Here the goal is an in-plane stress of 2.094 GPa for B2SbAs (P-4m2), within 0.500 GPa, and the setting to vary is biaxial strain in the (001) plane. All runs use PBE in Quantum ESPRESSO 7.5. As for the grid, it covers -2, -1, +1 and +2 % and nothing in between, since no other settings could be run.

At −1 %, the first calculation comes out at −2.513 GPa.

So far the result is too low, and more stretching needs more tensile stress. That points to +2 %, and running it gave 4.467 GPa.

The last two results, joined by a straight line, hit the target at roughly +1.0 %. So next is +1 %, giving 2.324 GPa.

Done: +1 % gives 2.324 GPa, close enough to 2.094 GPa, after three runs.